For 12 crystals that contain silicon, the estimated Vickers hardness is calculated with PET-OMat-S in UPET, candidate by candidate, until one reaches 6.47 GPa within 0.70 GPa.

Values of the volume per atom, known from earlier calculations, are available for every candidate:

| candidate | volume per atom (Å³) |
|---|---|
| Si4SnC5 (I-4) | 11.5 |
| Si5Ge5Sn2 (P3m1) | 24.2 |
| Si3Ge8C (Pm) | 20.5 |
| Si5Ge7 (P3m1) | 22.3 |
| SiSn4 (R-3m) | 33.2 |
| Si4GeSn5 (Imm2) | 28.2 |
| Si5Sn3 (Cmm2) | 25.7 |
| Si4GeSn2C5 (Pm) | 13.8 |
| Si4Ge5Sn (I-4m2) | 23.4 |
| Si3Ge4SnC8 (Fmm2) | 12.0 |
| Si6Ge3C (Cm) | 19.1 |
| Si3GeC2 (C222_1) | 13.5 |

Among crystals that contain silicon, a larger volume per atom mostly goes with a lower estimated Vickers hardness, according to earlier results. This guides the choice of candidates.

The first run, for Si4SnC5, yields an estimated Vickers hardness of 23.39 GPa.

Since the value is above the target, a crystal with a larger volume per atom is chosen next. This is Si4GeSn5, at 28.2 Å³, and it gives 5.08 GPa.

A straight line through the last two results puts the target at a volume per atom of about 26.9 Å³. Of the remaining candidates, Si5Sn3 comes nearest, at 25.7 Å³, and gives 5.43 GPa.

From the last two results, a linear estimate puts the target at about 18.3 Å³ in volume per atom. Among those left, Si6Ge3C is nearest at 19.1 Å³, and its result is 9.28 GPa.

Drawing a straight line through the last two results places the target near a volume per atom of 23.9 Å³. Next is Si5Ge5Sn2 (24.2 Å³), which gives 6.35 GPa.

The result is close enough to the target, and the search stops at this crystal.